**Screening of crystals with the spinel structure for a target Young's modulus**

Target: a Young's modulus of 96 GPa, within 7 GPa, among 12 crystals with the spinel structure. Each candidate is calculated in turn with PBEsol in Quantum ESPRESSO. The candidates and their formation energy, taken from earlier calculations:

```
candidate  formation energy (eV/atom)
Li2MoO4                       -2.2007
Y2ZnS4                        -1.7155
MgIr2O4                       -1.0432
MgGa2O4                       -2.2208
MgRh2O4                       -1.3151
MgAl2Se4                      -0.9496
CaCo2Se4                      -0.5592
MgAl2S4                       -1.2382
Sc2CdO4                       -2.9196
Mg2SiSe4                      -0.7814
MgAl2O4                       -3.0563
Hf2SiN4                       -1.3970
```

Among crystals with the spinel structure, a higher formation energy has mostly gone with a lower Young's modulus in earlier results. The choice is guided by this. For MgAl2O4, taken first, the Young's modulus is 252 GPa. Above target, so the next candidate has a higher formation energy: Y2ZnS4 at -1.7155 eV/atom, giving 79 GPa. Too low. Next comes MgGa2O4, whose formation energy is lower (-2.2208 eV/atom). Result: 203 GPa. The result is too high, so a crystal with a higher formation energy is taken next: Li2MoO4, with -2.2007 eV/atom. It gives 97 GPa. This crystal meets the target. The search was completed in four runs.